Search over biaxial strain in the (010) plane for Al2Ga2InP5 (Imm2), target minimum direct gap 1.339 eV within 0.040 eV, using PBE in ABINIT. All structures had been relaxed with LDA before these calculations. Runs are possible only at -3.6, -2.4, -1.2 and 0 %.

The first setting, 0 %, gives 1.511 eV.

With the first run at an end of the range and its value too high, only one direction is left. Running -1.2 % gives 1.348 eV.

This lies within tolerance. No further runs are needed.